In this exercise we ask at which biaxial strain in the (001) plane the Poisson's ratio of Zn2TeS (P-4m2) reaches 0.317, within 0.001. We answer the question with PBEsol calculations in Quantum ESPRESSO 7.5. You are limited to the settings -1.5, 0, +1.5 and +3 %, and no runs can be made at values in between.

Our first run is at 0 %, and it comes out at 0.306. This is too low, and from a single run we cannot tell which way to go, so we make a second run at +3 %. It gives 0.291.

The linear estimate based on the last two runs is about -2.2 %. Since -1.5 % is the nearest setting we have, we run there and find 0.317. That is close enough to the target of 0.317, and the search stops after three runs.